Which of 8 films that contain hafnium has an ionisation energy of 6.883 eV, within 0.080 eV? This is answered by calculating the ionisation energy of one candidate at a time, with PBE in CP2K. The table below lists the mean nearest-neighbour distance of each candidate, taken from earlier calculations.

```
candidate      crystal structure    film  mean nearest-neighbour distance (Å)
HfGeO4(001)               I4_1/a  10.4 Å                                1.851
HfSiO4(110)                F-43m  11.7 Å                                1.675
BaHfS3(11-20)               P3m1   6.7 Å                                2.537
HfC(110)             zinc blende  14.3 Å                                2.138
HfSnS4(110)                 Imma  10.4 Å                                2.478
HfTiO4(010)               P2_1/m   3.6 Å                                1.871
HfO2(101)               P4_2/nmc  11.9 Å                                2.044
ZrHfO4(100)                 Cmmm   6.8 Å                                1.989
```

Among films that contain hafnium, earlier results suggest that the ionisation energy mostly falls as the mean nearest-neighbour distance rises. The search uses this to choose the next candidate. ZrHfO4(100) is calculated first, with a result of 7.392 eV. That is above the target. The next candidate therefore has a larger mean nearest-neighbour distance: HfO2(101), at 2.044 Å, which gives 6.882 eV. The result for HfO2(101), 6.882 eV, is within the tolerance, so the search ends here after two runs.